Target: band gap of 0.22 eV (tolerance 0.04 eV). Candidates: 12 crystals that contain gallium. Method: PBE, the unnamed code, one candidate per run.

The formation energy of each candidate is known from earlier calculations:

| candidate | formation energy (eV/atom) |
|---|---|
| Sc3Ga2N5 (Immm) | -1.102 |
| YGa2N3 (Cmcm) | -0.437 |
| AlGa2In2As2P3 (Cm) | -0.346 |
| Ga3InAs4 (Amm2) | -0.302 |
| Al2GaNi2Pt (Cmmm) | -0.605 |
| AlGaBi2 (Cm) | 0.053 |
| YSc3AlGaN6 (C2) | -1.305 |
| Ga5InN6 (P3m1) | -0.307 |
| GaAs (zinc blende) | -0.352 |
| Lu3ScAl2Ga2O12 (R3) | -2.896 |
| Ga6Sb2AsP3 (C2) | -0.271 |
| GaInSb2 (R3m) | -0.122 |

The choice of the next candidate follows a trend seen in earlier results for crystals that contain gallium: a higher formation energy mostly comes with a smaller band gap.

The search starts with GaInSb2, which gives 0.00 eV. The value is too low. Ga6Sb2AsP3, whose formation energy is lower at -0.271 eV/atom, is calculated next and gives 0.22 eV. Search complete: this crystal meets 0.22 eV.